Aim: find the thickness of a film with (110) faces at which HgTe (zinc blende) has an electron affinity of 4.12 eV, within 0.04 eV, using PBEsol in GPAW. We can run at 4.6, 6.9, 9.2 and 11.5 Å only.

At 4.6 Å, the first run gives 3.68 eV. The opening run took the outermost setting and fell short of the target. This leaves a single direction open. Moving to 9.2 Å gives 4.25 eV. The target lies between the results at 4.6 Å and 9.2 Å, so the next run is at 6.9 Å, between them: 4.11 eV. The result is within tolerance, which ends the search after three runs.